On the share of Ge replaced by Si required for a given lattice parameter c of ZrCo6Ge6 (P6/mmm)

At which share of Ge replaced by Si does the lattice parameter c of ZrCo6Ge6 (P6/mmm) come to 7.5160 Å, within 0.0070 Å? Calculations with WC, carried out in GPAW, are used to answer this. Runs are possible at 0, 33.3, 66.7, 83.3 and 100 %, and at no intermediate or other setting.

The initial calculation at 0 % yields 7.7108 Å. The first run, at the extreme setting, gave a value that was too high, which leaves only one direction open. The run at 33.3 % comes next and yields 7.6199 Å. Drawing a straight line through the last two points puts the target near 71 %. The next run is therefore made at 66.7 %, the nearest available setting, and gives 7.5579 Å. Taking the last two runs and assuming a straight line, the target is expected near 89 %. The nearest possible setting is 83.3 %, and it gives 7.5130 Å. The result agrees with the target of 7.5160 Å within the tolerance, so the search is complete after four runs.